# Crystals that contain indium: search for a given volume per atom

The question was which of 15 crystals that contain indium has a volume per atom of 12.8 Å³, within 0.6 Å³. We calculated the volume per atom for one candidate at a time with MACE-MPA-0 in MACE.

The table below gives the known mean atomic mass of each candidate.

\begin{tabular}{lrr}
\hline
candidate & structure & mean atomic mass (u) \\
\hline
ScGaIn2Te6 & P-6m2 & 111 \\
Sc4AlIn2N7 & I4mm & 38 \\
Sc2AlInO6 & P-6m2 & 33 \\
AlGa3InAs5 & C2 & 73 \\
Y2Ga5In & I4/mmm & 80 \\
Sc3Ga2InN6 & Cm & 39 \\
Ga3InAs4 & P3m1 & 78 \\
GaInS3 & R32 & 56 \\
GaInSe3 & R32 & 84 \\
Li3AlGaInO6 & Cm & 27 \\
Y2Sc2InN5 & Cm & 45 \\
ScGaIn2N4 & P3m1 & 50 \\
In4Cu & Ccce & 105 \\
InAg7O4 & P2/m & 78 \\
AlGaIn2O6 & Pm & 42 \\
\hline
\end{tabular}

For crystals that contain indium, earlier results indicated that the volume per atom is mostly larger where the mean atomic mass is higher. The choice was guided by this.

The search began with Sc3Ga2InN6. Its volume per atom was 11.1 Å³. Since the result was too low, we chose Y2Sc2InN5, with a higher mean atomic mass (45 u). Its result was 13.1 Å³. The result was within the tolerance, and the search ended with this crystal.